We search 11 crystals that contain aluminium for a longitudinal speed of sound of 10.036 km/s, within 0.200 km/s, running PBEsol in Quantum ESPRESSO 7.5 on a single candidate at each step.

Below, each candidate appears with its known mean atomic mass.

| candidate | structure | mean atomic mass (u) |
|---|---|---|
| TiAl2 | Cmcm | 33.9 |
| Al4Rh3Ir | Im-3m | 76.1 |
| Al2O3 | R3m | 20.4 |
| Sc2AlN3 | P-3m1 | 26.5 |
| Al4InN5 | R-3m | 29.3 |
| AlHgAsSe | R3m | 95.4 |
| YAl2InN4 | P-42m | 39.2 |
| TaAlPt | half-Heusler | 134.3 |
| Al3CoRh2 | P-3m1 | 57.6 |
| AlAgAs2P2 | C2 | 57.8 |
| AlFe | CsCl type | 41.4 |

Earlier results for crystals that contain aluminium show that those with a higher mean atomic mass mostly have a lower longitudinal speed of sound. This guides the choice of the next candidate. The search begins with YAl2InN4. Its longitudinal speed of sound comes out at 6.846 km/s. To bring the result up toward the target, we choose a lower mean atomic mass: Al2O3 with 20.4 u, giving 10.011 km/s. That identifies the crystal in question, which ends the search after two runs.